Which biaxial strain in the (0001) plane gives CdPb3S4 (R-3m) the wanted volume per atom

To find the biaxial strain in the (0001) plane that gives CdPb3S4 (R-3m) a volume per atom of 25.809 Å³ within 0.030 Å³, I ran SevenNet-0 calculations in SevenNet. We can only run the calculations at 0, +1, +2 and +3 %.

Run one, at 0 %: 25.372 Å³.

The value so far is too low. Since stretching a crystal usually gives it more volume, the next run was +2 %, which gave 25.809 Å³. This lies within the tolerance of the target, which ends the search.